# Screening of crystals that contain scandium for a target density

Calculations with PBEsol in GPAW were performed for one candidate at a time, to identify which of 10 crystals that contain scandium has a density of 9.37 g/cm³ within 0.10 g/cm³. The following table lists the known mean atomic mass of each candidate.

| candidate | structure | mean atomic mass (u) |
|---|---|---|
| ScTiCo4 | F-43m | 54.8 |
| LaScAl2O6 | Fm-3m | 33.4 |
| Y3ScS4 | Pm-3m | 55.0 |
| ScZrNi3Ru3 | P-4m2 | 76.9 |
| YScInN3 | Imm2 | 48.5 |
| Sc4ZnGa2Ru | R-3m | 60.7 |
| Sc2Ni2SnTe | R3m | 75.6 |
| ScVGe4 | F222 | 64.4 |
| Sc2SiGeO7 | Cm | 27.5 |
| Sc3GeSn | Pm-3m | 65.2 |

Earlier results for crystals that contain scandium show that those with a higher mean atomic mass mostly have a higher density. This trend guided the choice of candidates.

Starting with Sc3GeSn, the density comes out as 4.45 g/cm³. Since the value falls short of the target, ScZrNi3Ru3 was taken next because of its higher mean atomic mass of 76.9 u. The result is 9.37 g/cm³. The result matches the target of 9.37 g/cm³ within the tolerance, so this is the crystal sought.